The task: find, among 12 crystals that contain arsenic, a crystal whose band gap equals 4.27 eV to within 0.10 eV. HSE06@PBE calculations in GPAW 26.7.0 handle one candidate at a time. We take the crystal structures from an earlier relaxation with PBEsol. The candidates and their known mean atomic masses:

```
candidate    structure  mean atomic mass (u)
LiMgAs            Pnma                  35.4
Cs2AgAsBr6       Fm-3m                  92.8
AlAsO4          P3_121                  27.7
K4HgAs2           R-3m                  72.4
Al6AsP5           P3m1                  32.6
GaAl3As4          Amm2                  56.3
Ga6AsN5           P31m                  46.9
B4Sb2AsP         P-42m                  49.1
Al2B3As2P3          Cm                  32.9
Al3SbAs2         I-4m2                  58.8
Al2In2AsP3        Pmm2                  56.4
Ga2In4As3P3         Cm                  76.4
```

We let earlier results guide the choice: for crystals that contain arsenic, the band gap is mostly smaller where the mean atomic mass is higher.

The first candidate is AlAsO4, and its band gap comes out as 6.00 eV. We need a higher mean atomic mass and take B4Sb2AsP, with 49.1 u. It returns 1.33 eV. Fitting a straight line to the last two results places the target at a mean atomic mass of about 35.6 u. LiMgAs, at 35.4 u, is the closest of those left, and its result is 1.98 eV. Too low, so we turn to a lower mean atomic mass and pick Al6AsP5 (32.6 u). The result is 1.98 eV. The search uses four runs in total. Its results and its guiding rule narrow the mean atomic mass down to the range between 27.7 u and 32.6 u. The list of untried candidates contains nothing in that range, so we end the search with AlAsO4 as the closest case, at 6.00 eV.